Runs with GFN1-xTB in tblite 0.8.0 were used to locate the biaxial strain in the (001) plane at which the mean nearest-neighbour distance of InAs (zinc blende) equals 2.6324 Å to within 0.0010 Å. The set of possible settings is fixed: -2, -1, 0, +1 and +2 %.

At 0 %, the first calculation gives 2.6347 Å.

So far the value is too high. The next setting follows from the fact that stretching a crystal usually moves its atoms apart, which points to −2 %. Its result is 2.6252 Å.

The results at −2 % and 0 % fall on either side of the target, so −1 % was chosen between them. It gives 2.6295 Å.

There is no setting between −1 % and 0 %, and the target of 2.6324 Å sits between their results without either being within the tolerance. The closest is 0 %, giving 2.6347 Å. A linear estimate for the target is about −0.4 %.